**Searching crystals that contain indium for a target longitudinal speed of sound**

This memo tracks a search through 12 crystals that contain indium for a longitudinal speed of sound of 6.629 km/s, within 0.200 km/s. Each candidate is run separately with r2SCAN+D3(BJ)-ATM in the unnamed plane-wave code. For each candidate, the volume per atom from earlier calculations is listed below.

| candidate | volume per atom (Å³) |
|---|---|
| In2SbP (P-4m2) | 29.9 |
| In4SbN3 (P-43m) | 19.4 |
| InP (zinc blende) | 25.5 |
| In2SeS (Pmn2_1) | 25.5 |
| InSb (zinc blende) | 34.7 |
| In4Bi3Sb (P-43m) | 37.2 |
| InBPN (P3m1) | 13.8 |
| ScInN2 (P3m1) | 14.8 |
| GaIn3BiAs3 (Amm2) | 29.0 |
| YScInN3 (Imm2) | 12.8 |
| Al2InSbP2 (P3m1) | 24.7 |
| AlInO3 (R3c) | 10.1 |

Among crystals that contain indium, those with a larger volume per atom mostly have a lower longitudinal speed of sound, judging by earlier results. That shapes which candidate we try.

1. For the first candidate, In2SbP, the longitudinal speed of sound is 4.155 km/s.
2. The result is below target, so a smaller volume per atom is called for. ScInN2 has 14.8 Å³ and comes out at 6.336 km/s.
3. A linear estimate from the last two points lands at about 12.8 Å³ for volume per atom. The closest remaining candidate is YScInN3 (12.8 Å³), which gives 7.338 km/s.
4. From the last two runs, a linear estimate suggests a volume per atom near 14.2 Å³. InBPN is closest among the rest at 13.8 Å³, and it comes out at 6.931 km/s.

Summary of where the search ended: after four runs, the results and the guiding rule point to a volume per atom between 13.8 Å³ and 14.8 Å³. None of the candidates we have not yet tried sits in that window. For reference, the nearest value we found was 6.336 km/s, for ScInN2.